**Finding the thickness of a film with (111) faces that gives Li2Te (antifluorite) a set band gap**

At which thickness of a film with (111) faces would the band gap of Li2Te (antifluorite) come to 2.83 eV, within 0.02 eV? We answered this with PBE+D3(BJ)+SOC runs in GPAW. All structures had first been relaxed with PBEsol. Only the settings 3.7, 7.4, 11.2 and 14.9 Å were accessible to the calculations.

We started at 11.2 Å, which gave 2.53 eV. Too low, with no direction known from one run: the next run was at 7.4 Å and gave 2.75 eV. Moving further in the same direction, we ran at 3.7 Å and obtained 2.82 eV. This met the target of 2.83 eV within the tolerance after three runs in total.